**Finding the pressure that gives Li5NCl2 (R-3m) a chosen minimum direct gap**

At what pressure does the minimum direct gap of Li5NCl2 (R-3m) reach 2.34 eV, to within 0.03 eV? We answer this with calculations using PBEsol in VASP. Only the settings 0, 3, 6 and 12 GPa are open to calculation, and no values in between can be tried.

The search opens with a run at 0 GPa, which gives 2.08 eV. Starting at an end of the range gave a value that was too low. That leaves a single direction to search in, and the next choice is 3 GPa. It yields 2.32 eV. This result lies within the tolerance, which completes the search.